# Finding the thickness of a film with (10-10) faces that gives AlInCu2O4 (P-3m1) a set minimum direct gap

At which thickness of a film with (10-10) faces does the minimum direct gap of AlInCu2O4 (P-3m1) reach 1.00 eV, within 0.02 eV? PBEsol calculations in Quantum ESPRESSO 7.5 answer this. Calculations are limited to the settings 5.3, 8, 10.6 and 13.3 Å.

At 5.3 Å, the first result is 1.22 eV. Since the first run, at an extreme setting, came out too high, the search can only move in one direction. 10.6 Å is next and yields 0.90 eV. The next run, at 8 Å, lies inside the bracket formed by 5.3 Å and 10.6 Å, which contains the target. It gives 1.01 eV. The result is close enough to 1.00 eV, and the search ends here.